At which pressure does the change in volume per atom of AlBAs2 (R3m) reach −16.56 %, to within 0.50 %? Calculations with PET-OMat-S in UPET are used to find out. Calculations can be run only at the following settings: 5, 10, 15 and 20 GPa.

At 15 GPa, the starting point, the result is −13.17 %. Too high, then. Since one run alone does not indicate the direction, we make a second at 5 GPa and obtain −5.29 %.

From the last two runs, a linear estimate places the target near 19.3 GPa. The run at 20 GPa, the nearest available, yields −16.27 %. That is close enough to the target to count, and the search ends here.